Screening crystals of space group P-43m for a target density

Which of 11 crystals of space group P-43m has a density of 3.93 g/cm³ within 0.10 g/cm³? The density is calculated with rev-vdW-DF2 in CP2K, one candidate at a time.

Known values of mean atomic mass for the candidates are given below.

```
candidate   mean atomic mass (u)
B4AsN3                        20
GaIn3Sb4                     113
Li4Mg4AsP3                    24
Zn4SeS3                       55
Al3BN4                        18
Ti3SiGe4                      58
Mg3Cd3As4                     71
Li4Mg4As3P                    32
In4Sb3N                      105
Al4As3P                       45
Cd4Se3S                       90
```

Earlier results for crystals of space group P-43m show that those with a higher mean atomic mass mostly have a higher density, which guides the choice. First, GaIn3Sb4 is calculated, giving 5.35 g/cm³. Being too high, the result calls for a lower mean atomic mass. Mg3Cd3As4, with 71 u, gives 4.58 g/cm³. A linear estimate from the last two results places the target at a mean atomic mass of about 36 u. The closest remaining candidate is Li4Mg4As3P, at 32 u, which gives 2.72 g/cm³. Linearly, the last two results point to a mean atomic mass of about 57 u. Among the remaining candidates, Ti3SiGe4 (58 u) is closest. It gives 3.90 g/cm³. It is thus the crystal sought, identified after four runs.